### Data for crystals of space group P3m1: locating a given effective hole mass

Which of 12 crystals of space group P3m1 has an effective hole mass of 0.776 mₑ, within 0.030 mₑ? To answer this, the effective hole mass is calculated for one candidate at a time with mBJ in VASP 6.6.1. All crystal structures were relaxed beforehand with r2SCAN. For each candidate, the band gap is already known from previous calculations and is tabulated below.

| candidate | band gap (eV) |
|---|---|
| Cd4Te2SeS | 1.34 |
| Mg4SiGeO8 | 6.39 |
| Cd4Hg2SeS5 | 1.03 |
| HgCdTe2 | 0.61 |
| AlGa4InN6 | 1.88 |
| Zn4TeSe3 | 1.85 |
| MgCdTe2 | 2.25 |
| CdZnS2 | 2.62 |
| AlBN2 | 5.28 |
| MgCdHgSe3 | 1.25 |
| Mg4Te2SeS | 2.86 |
| Zn4CdS5 | 2.81 |

For crystals of space group P3m1, previous results indicate that the band gap and the effective hole mass tend to rise together, a larger band gap mostly accompanying a larger effective hole mass. The next candidate is chosen with this in mind.

First, HgCdTe2 is calculated, giving an effective hole mass of 0.181 mₑ.

Too low, so the search moves to a larger band gap. Cd4Te2SeS, at 1.34 eV, yields 0.417 mₑ.

A linear estimate based on the last two results puts the required band gap at about 2.45 eV. The nearest candidate left is CdZnS2, with 2.62 eV, and the calculation gives 0.849 mₑ.

Joining the last two results by a straight line gives a band gap of about 2.40 eV for the target. MgCdTe2, with 2.25 eV, is the closest of those remaining and gives 0.445 mₑ.

The search was closed after four runs without a match. On the results so far and the rule guiding the search, the crystal sought should have a band gap between 2.25 eV and 2.62 eV, yet none of the untried candidates falls within that interval. The closest value found was that of CdZnS2, at 0.849 mₑ.